## Sulfur-doped crystals: screening by change in volume per atom

Which of 10 sulfur-doped crystals has a change in volume per atom of 2.0 %, within 0.2 %? The change in volume per atom is calculated with r2SCAN+rVV10 in the unnamed plane-wave code, one candidate at a time.

Earlier calculations give the distance to the site's neighbours of each candidate, listed below.

```
candidate,crystal structure,defect,mean distance to neighbours (Å)
Ga2AsP,R3m,"S-doped, cell of 32 atoms",2.4517
RbSn2AsBr2,P-6m2,"S-doped, cell of 24 atoms",3.2004
Zn3Al2Se6,R3,"S-doped, cell of 44 atoms",2.3628
MnCN2,R-3m,"S-doped, cell of 32 atoms",1.5829
Sc2Ge2O7,C2/m,"S-doped, cell of 33 atoms",2.1093
Te6Br2O11,Cmcm,"S-doped, cell of 38 atoms",3.5065
Mg2VO3,Immm,"S-doped, cell of 36 atoms",2.2995
Ba2ZrO4,I4/mmm,"S-doped, cell of 35 atoms",2.4604
Ge,P6_3/mmc,"S-doped, cell of 32 atoms",2.5392
SrHBr,P4/nmm,"S-doped, cell of 48 atoms",3.0938
```

In earlier results for sulfur-doped crystals, those whose distance to the site's neighbours is larger mostly have a smaller change in volume per atom. The selection follows this rule, restricted to sulfur-doped crystals.

The first candidate is S-doped SrHBr, with a change in volume per atom of −0.3 %.

Too low: the search moves to a smaller distance to the site's neighbours, choosing S-doped Ga2AsP (2.4517 Å). The result is 0.4 %.

The result falls short of the target. Next is S-doped Sc2Ge2O7, whose distance to the site's neighbours is smaller at 2.1093 Å, and it gives 1.3 %.

This is too low, so a crystal with a smaller distance to the site's neighbours is next: S-doped MnCN2, with 1.5829 Å. It gives 2.5 %.

Search ended without a match. The results so far and the search rule place the wanted crystal at a distance to the site's neighbours between 1.5829 Å and 2.1093 Å, but none of the untried candidates falls in that range. The closest result was that of S-doped MnCN2, at 2.5 %.